Which of the films that contain gallium reaches the target ionisation energy

Using LDA in SIESTA, we calculate the ionisation energy of 11 films that contain gallium one by one until one reaches 6.6 eV within 0.1 eV. A relaxation with PBE precedes these calculations and fixes the structures.

From earlier calculations, the band gap of each candidate is known:

| candidate | crystal structure | film | band gap (eV) |
|---|---|---|---|
| AlGaO3(10-11) | R-3 | 4.1 Å | 2.42 |
| Al3Ga2Sb4As(100) | Imm2 | 8.7 Å | 0.61 |
| GaIn2Sb2As(11-20) | P3m1 | 9.0 Å | 0.75 |
| GaIn2As3(11-20) | P3m1 | 8.5 Å | 0.87 |
| Al2GaInN4(010) | Cm | 6.5 Å | 1.61 |
| GaCuSe2(110) | I-42d | 8.0 Å | 1.05 |
| AlGaSbP(11-20) | R3m | 4.1 Å | 1.65 |
| Al4GaSb5(11-20) | R3m | 8.8 Å | 0.77 |
| AlGaAsN(11-20) | R3m | 3.5 Å | 2.13 |
| Ga3SbAsP(11-20) | P3m1 | 6.2 Å | 0.33 |
| ScGaN2(11-20) | P3m1 | 6.7 Å | 2.02 |

The search draws on earlier results for films that contain gallium, in which the ionisation energy is mostly higher where the band gap is larger. Our first calculation, on ScGaN2(11-20), returns 4.6 eV. Since the value lies below the target, we choose a larger band gap and calculate AlGaO3(10-11) (2.42 eV), which gives 6.5 eV. It is the crystal the search is after, so no further candidate is checked.